Target density of Si5Ge3Sn2 (R3m) and the corresponding biaxial strain in the (0001) plane

A density of 4.08 g/cm³, within 0.01 g/cm³, was sought for Si5Ge3Sn2 (R3m) by varying the biaxial strain in the (0001) plane. All runs were performed with GFN1-xTB in tblite. Runs are restricted to the settings -0.75, 0, +0.75 and +1.5 %.

Initially, a value of 4.03 g/cm³ was obtained at +0.75 %. Because stretching a crystal usually lowers its density, a value that is too low indicates on which side the next setting should lie. Accordingly, -0.75 % was tried, with a result of 4.11 g/cm³. A linear estimate from the last two runs places the target near -0.19 %. The run was made at 0 %, the closest setting available, and gave 4.07 g/cm³. The value agrees with the target of 4.08 g/cm³ within the tolerance, and the search was therefore stopped after three runs.